# A search of crystals that contain fluorine for a given minimum direct gap

Which of 10 crystals that contain fluorine has a minimum direct gap of 10.93 eV, within 0.20 eV? The minimum direct gap is calculated with r2SCAN0 in VASP, one candidate at a time. All structures come from an earlier relaxation with PBEsol. The table lists the mean atomic mass of each candidate, which is already known:

```
candidate        mean atomic mass (u)
SrF2 (fluorite)                    42
BaF2 (fluorite)                    58
BaMgF4 (R-3m)                      40
CdF2 (fluorite)                    50
CdPtF6 (R-3)                       53
BaCaF4 (R-3m)                      42
CdF2 (P3_121)                      50
CaF2 (fluorite)                    26
CaClF (P4/nmm)                     32
BeF2 (P3_121)                      16
```

Earlier results for crystals that contain fluorine show that a higher mean atomic mass mostly goes with a smaller minimum direct gap. This guides the choice among these candidates. We start with BeF2, which gives 12.07 eV. The result is above the target, so we pick a crystal with a higher mean atomic mass. This is CaClF, with 32 u. It yields 8.37 eV. A linear estimate from the last two results points to a mean atomic mass of about 21 u. The closest candidate left is CaF2, with 26 u. Its result is 10.88 eV. This crystal is the one we were looking for. The search ends after three runs.